The question is which strain along [11-20] under uniaxial stress gives ZrSiC2 (P3m1) a volume per atom of 13.27 Å³, allowing 0.01 Å³. It is settled by r2SCAN calculations in GPAW 26.7.0. Of all possible settings, only -1.2, 0, +1.2 and +2.4 % are covered by calculations.

The search begins at 0 %, with a result of 13.34 Å³. The value so far is too high. Since stretching a crystal usually gives it more volume, the next setting is -1.2 %, on the side this points to. It gives 13.27 Å³. The search is complete after two runs, since the result lies within the tolerance.